Searching crystals of space group F-43m for a chosen mean nearest-neighbour distance

Which of 14 crystals of space group F-43m has a mean nearest-neighbour distance of 2.66 Å, within 0.03 Å? We calculated the mean nearest-neighbour distance one candidate at a time with PBE in Quantum ESPRESSO 7.5. We already had the mean atomic mass of each candidate, listed here.

| candidate | mean atomic mass (u) |
|---|---|
| AlCuAgRh | 75 |
| SrNbCrPbO6 | 54 |
| BaCaZrTiO6 | 41 |
| CaZrTiPbO6 | 48 |
| Cu2AgSn | 88 |
| GaNiCuPd | 75 |
| CaZrNbPbO6 | 53 |
| KNaTaNbO6 | 43 |
| NaLaHfTiO6 | 48 |
| HfGe5N8 | 47 |
| CaZrRuPbO6 | 54 |
| Ni4GeS8 | 43 |
| Ni4SiGeO8 | 33 |
| SrCaZrFeO6 | 37 |

The choice is guided by earlier results for crystals of space group F-43m, in which a higher mean atomic mass mostly came with a larger mean nearest-neighbour distance. A first calculation for CaZrNbPbO6 yields a mean nearest-neighbour distance of 2.20 Å. As this falls short of the target, we moved to AlCuAgRh, a crystal with a higher mean atomic mass (75 u), which gives 2.66 Å. The result falls within the tolerance, so this is the crystal the search was looking for.